**The elastic constant C44 across crystals of space group R3m and the search for a chosen value**

Which of 9 crystals of space group R3m reaches an elastic constant C44 of 27 GPa, within 1 GPa? To answer this, the elastic constant C44 is calculated with r2SCAN in GPAW, one candidate after another. For each of the candidates, the mean nearest-neighbour distance is known from previous calculations, as summarised in the table that follows.

```json
[
  {"candidate": "Hg2SeS", "mean nearest-neighbour distance (Å)": 2.60},
  {"candidate": "NbAg3Te3Se", "mean nearest-neighbour distance (Å)": 2.62},
  {"candidate": "Li3NbTe3Se", "mean nearest-neighbour distance (Å)": 2.55},
  {"candidate": "ZnAlSbSe", "mean nearest-neighbour distance (Å)": 2.51},
  {"candidate": "NbAu3Te3Se", "mean nearest-neighbour distance (Å)": 2.62},
  {"candidate": "NbCu3Te3Se", "mean nearest-neighbour distance (Å)": 2.51},
  {"candidate": "Cd2SeS", "mean nearest-neighbour distance (Å)": 2.57},
  {"candidate": "GaAlAs2", "mean nearest-neighbour distance (Å)": 2.46},
  {"candidate": "ZnAlPSe", "mean nearest-neighbour distance (Å)": 2.37}
]
```

Previous results for crystals of space group R3m suggest an opposing trend: where the mean nearest-neighbour distance is larger, the elastic constant C44 is mostly lower, and the search draws on this.

1. The search opens with ZnAlPSe, for which the elastic constant C44 comes to 36 GPa.
2. The result lies above the target, so the next candidate should have a larger mean nearest-neighbour distance. This is GaAlAs2, whose mean nearest-neighbour distance is 2.46 Å, and it yields 40 GPa.
3. This result for GaAlAs2 departs from the expected trend and moves away from the target, a sign that other factors besides the mean nearest-neighbour distance play a part. The search is therefore continued. Because the value exceeds the target, Cd2SeS is tried next, since its mean nearest-neighbour distance of 2.57 Å is larger. It returns 14 GPa.
4. Since this is too low, a crystal with a smaller mean nearest-neighbour distance is taken next: ZnAlSbSe, with a mean nearest-neighbour distance of 2.51 Å, which gives 27 GPa.

This crystal is therefore the one that was sought, and the search ends here.